**The Young's modulus of crystals that contain thallium and the search for a set value**

The search covers 16 crystals that contain thallium. Target: a Young's modulus of 106 GPa, within 4 GPa. Each run is one MACE-MPA-0 calculation in MACE 0.3.16 for one candidate.

Here is the mean nearest-neighbour distance for each candidate, taken from earlier calculations.

| candidate | structure | mean nearest-neighbour distance (Å) |
|---|---|---|
| TlAuP2 | R3m | 2.475 |
| LaLuTl2S4 | C2/m | 2.839 |
| Tl3I2Br | P-6m2 | 3.495 |
| TaNbTl6Se8 | P-43m | 2.730 |
| TlBO3 | R-3c | 1.569 |
| Y2Tl2S3O | Pm | 2.636 |
| Tl2SnBiAsS6 | P3 | 2.582 |
| TlCuTe2 | P-4m2 | 2.692 |
| VTl3Se3S | R3m | 2.556 |
| CsTlI2 | P4/mmm | 3.828 |
| AlGaTlP3 | P3m1 | 2.411 |
| Al2Tl2CoAu | R-3m | 2.592 |
| Li2TlCuO2 | I4mm | 2.054 |
| ScZnTl | P6_3/mmc | 2.833 |
| TlAgTe | Pnma | 3.039 |
| Al4Ga3Tl | R-3m | 2.978 |

Among crystals that contain thallium, earlier results link mean nearest-neighbour distance and Young's modulus: those with a larger mean nearest-neighbour distance mostly have a lower Young's modulus. This helps us pick. First candidate: Li2TlCuO2. Result: 36 GPa. Below the target. Next candidate: TlBO3, with a smaller mean nearest-neighbour distance of 1.569 Å. Result: 107 GPa. So this is the crystal we were looking for.